This search targets a mean nearest-neighbour distance of 2.39 Å (within 0.01 Å) for TiV3Co4Si4 (Pm), varying the share of Co replaced by Pd. All runs use PBEsol in VASP 6.6.1. Runs can be performed at 0, 25, 50, 75 and 100 %, but not at any intermediate setting.

We start at 0 %, which gives 2.32 Å.
The first run used an end setting of the range and gave a value that is too low, so only settings on one side remain. We therefore continue with 25 %, which gives 2.33 Å.
Not far enough yet. Continuing to 50 % gives 2.35 Å.
Fitting a straight line to the last two runs gives about 100 %. Running at 100 %, the nearest setting, yields 2.42 Å.
A linear estimate from the last two results points to about 79 %, so we run at 75 % and obtain 2.39 Å.
The run at 75 % gives 2.39 Å and meets the target, so the search ends after five runs.